Search among crystals that contain holmium for a crystal with a given volume per atom

Among 11 crystals that contain holmium, we look for one with a volume per atom of 21.9 Å³ within 0.5 Å³, calculating candidates one at a time with PBE in VASP.

For all candidates, the mean atomic mass is known beforehand and listed below.

\begin{tabular}{lrr}
\hline
candidate & structure & mean atomic mass (u) \\
\hline
HoGe4Bi & F-43m & 110.74 \\
HoMoN2 & P4/mmm & 72.22 \\
Ho2O & P4\_2/nmc & 115.29 \\
HoAuF4 & P-1 & 72.98 \\
Ho4S & P6/mmm & 138.36 \\
Ho4S & Im-3m & 138.36 \\
Ho4S & I4\_1/amd & 138.36 \\
HoAuF4 & R3m & 72.98 \\
Ho2O & Cm & 115.29 \\
HoAuF4 & P2/m & 72.98 \\
HoMoN2 & P6/mmm & 72.22 \\
\hline
\end{tabular}

For crystals that contain holmium, earlier results indicate that the volume per atom is mostly larger where the mean atomic mass is higher. This guides the choice. The search begins with Ho2O (P4_2/nmc), with a volume per atom of 24.2 Å³. A lower mean atomic mass should lower the result, so HoGe4Bi (110.74 u) is calculated next, giving 21.8 Å³. This crystal matches the target of 21.9 Å³ within tolerance and is the one sought, found after two runs.